### Picking one of the crystals of three elements by its band gap

We have 13 crystals of three elements. We want one with a band gap of 1.79 eV, give or take 0.20 eV. Each candidate is calculated in turn with HSE06 in VASP. The geometries come from an earlier relaxation with r2SCAN+rVV10. We already know the mean atomic mass of every candidate. It is listed below:

| candidate | structure | mean atomic mass (u) |
|---|---|---|
| CrClO | Pmmn | 34.5 |
| W4Te7Se | P3m1 | 142.3 |
| CrSBr | Pmmn | 54.7 |
| TiTeSe | P-3m1 | 84.8 |
| Sn2CS2 | I4/mmm | 62.7 |
| PtTeSe | P-3m1 | 133.9 |
| GeBi2Se4 | R3m | 115.2 |
| B6P5N | P-62m | 19.5 |
| SnPbF4 | P4/nmm | 67.0 |
| AlB2N3 | C2/m | 15.1 |
| CrSb2F12 | P-1 | 34.9 |
| WMo3Se8 | Imm2 | 92.0 |
| PdGeO3 | C2/m | 45.4 |

Among crystals of three elements, a higher mean atomic mass mostly goes with a smaller band gap. Earlier results show this. It guides which candidate to try next. Starting with PtTeSe, we obtain 0.00 eV. Too low. The next choice is TiTeSe, whose mean atomic mass is lower, at 84.8 u. Its result is 0.00 eV. Below the target, so we move to a lower mean atomic mass. CrSb2F12 (34.9 u) yields 2.10 eV. The linear estimate from the last two results is a mean atomic mass of about 42.3 u. Among the remaining candidates, PdGeO3 is nearest, with 45.4 u. The result is 2.41 eV. The rule of thumb does not hold for PdGeO3. Its result moved away from the target. Clearly, the mean atomic mass is not the only factor. We are above the target. We pick a crystal with a higher mean atomic mass. That is Sn2CS2, with 62.7 u, and it gives 0.00 eV. Drawing a straight line through the last two results gives about 49.9 u for the mean atomic mass. Of those left, CrSBr (54.7 u) is nearest: 1.73 eV. This is the crystal we wanted. No further candidates are needed.